**Finding the shear strain between [110] and [001] that gives SrTiO3 (cubic perovskite) its wanted maximum zone-centre phonon frequency without LO shift**

The task: find the shear strain between [110] and [001] that gives SrTiO3 (cubic perovskite) a maximum zone-centre phonon frequency without LO shift of 545 cm⁻¹, within 1 cm⁻¹. We use r2SCAN+D3(BJ)-ATM in the unnamed code. Only the settings 0, +1.12, +2.25 and +3.38 % are available for a run, and the search stays within them.

The search begins at 0 %, which gives 540 cm⁻¹. The search starts at the end of the available range, but the value there is too low. As a result, every remaining candidate lies on one side, and +1.12 % comes next. It yields 545 cm⁻¹. With this value inside the tolerance, no further run is needed.